The aim of this search is to find which of 13 point defects in crystals that contain aluminium has a substitution energy of 5.7 eV, within 0.1 eV. The substitution energy is calculated for one candidate at a time with r2SCAN+D3(BJ) in the unnamed plane-wave code.

Earlier calculations provide the change in volume per atom for every candidate, as set out in the following table.

```
candidate     crystal structure                      defect  change in volume (%)
Al5As2P3                  I-4m2  Si-doped, cell of 50 atoms                -0.643
AlGa3P4                   P-4m2  Si-doped, cell of 32 atoms                 0.538
AlGa7Se5S3                 P3m1  Ge-doped, cell of 48 atoms                 0.397
TiNbAl6                    C2/m  Ga-doped, cell of 24 atoms                -0.225
Al3B2AsP4                   R3m  Si-doped, cell of 40 atoms                -0.185
Y3Al2GaIn2N8                 Cm  Ti-doped, cell of 32 atoms                -3.236
AlInO3                 P6_3/mmc  Ge-doped, cell of 30 atoms                 2.099
Al3Ga5Se8                  P3m1  Cd-doped, cell of 64 atoms                 0.327
ThAl2Au2                 P4/nmm  Cu-doped, cell of 30 atoms                -0.967
AlIn3N4                      Pm  Ge-doped, cell of 32 atoms                 1.004
Al2GaTe3                   C2/m  Cd-doped, cell of 36 atoms                 0.432
Al2Au              antifluorite  Cu-doped, cell of 48 atoms                -0.806
Al4Ga2P3N3                 P3m1  In-doped, cell of 48 atoms                 1.031
```

For point defects in crystals that contain aluminium, a larger change in volume per atom has mostly been accompanied by a higher substitution energy in earlier results. This relation is used to direct the search.

The search started from Cd-doped Al2GaTe3, for which the calculated substitution energy is 0.8 eV.

As the value is too low, the search moved to a larger change in volume per atom, taking Ge-doped AlInO3 (2.099 %). The outcome was 5.7 eV.

As this agrees with the target of 5.7 eV, the crystal in question is the one sought, found after two runs.